## A target band gap among crystals that contain sulfur

Which of these 10 crystals that contain sulfur reaches a band gap of 0.848 eV? A miss of up to 0.050 eV is allowed. We compute the band gap of one candidate after another, using PBE in VASP 6.6.1. Below is the formation energy for each candidate. These values come from earlier calculations.

| candidate | formation energy (eV/atom) |
|---|---|
| ZrTaNbS6 (P3m1) | −0.842 |
| ZnCu3Se3S (Pm) | −0.252 |
| Bi2CS (Cm) | 0.626 |
| Mg3SeS2 (P-3m1) | −1.357 |
| Zn5TeSe2S2 (I-4m2) | −0.668 |
| ZrHfPb2S6 (Pmm2) | −1.021 |
| SnSeS (Imma) | −0.343 |
| Ge8Te3Se3S2 (Pmm2) | −0.130 |
| PdS (rock salt) | −0.148 |
| SrHfSb2S2 (P4mm) | −0.982 |

We use a rule from earlier results for crystals that contain sulfur. A higher formation energy usually comes with a smaller band gap. This guides the choice.

We begin with Mg3SeS2. It gives 1.953 eV. This is above the target. Next comes SnSeS, whose formation energy is higher: −0.343 eV/atom. It gives 0.424 eV. The last two results, joined by a straight line, point to a formation energy of roughly −0.624 eV/atom. Next: Zn5TeSe2S2 (−0.668 eV/atom), result 1.008 eV. The search ends here without a match. The results so far and the rule behind the search suggest that the wanted crystal should have a formation energy between −0.668 eV/atom and −0.343 eV/atom. None of the untried candidates falls in that range. The closest result was that of Zn5TeSe2S2, at 1.008 eV.